### Finding the uniaxial strain along z at which AlN (wurtzite) reaches a set volume per atom

Sought is the uniaxial strain along z that brings the volume per atom of AlN (wurtzite) to 10.45 Å³, to within 0.02 Å³, as calculated with PBE in the unnamed code. At settings other than -3, -2.4, -1.8, -1.2, -0.6 and 0 %, no runs are possible.

The first run, at -3 %, gives 10.33 Å³.

Known from physics: stretching a crystal usually gives it more volume. With the current value too low, the search moves to -1.8 % and obtains 10.45 Å³. That result is close enough to the target of 10.45 Å³, and the search stops after two runs.